## Finding the biaxial strain in the (0001) plane at which Hf5Ga3 (P6_3/mcm) reaches a target mean nearest-neighbour distance

At which biaxial strain in the (0001) plane does the mean nearest-neighbour distance of Hf5Ga3 (P6_3/mcm) reach 2.769 Å, within 0.004 Å? Calculations with r2SCAN in VASP answer this. Runs can only be done at -2.4, -1.2, 0, +1.2 and +2.4 %. Nothing in between is available.

Starting at 0 %, the calculation returns 2.751 Å. The value so far is too low. Since stretching a crystal usually moves its atoms apart, the next run moves to +2.4 %, which gives 2.781 Å.

A straight line through the last two runs reaches the target at about +1.4 %. The nearest available setting is +1.2 %, which gives 2.768 Å. The target of 2.769 Å is met within the tolerance, and the search finishes after three runs.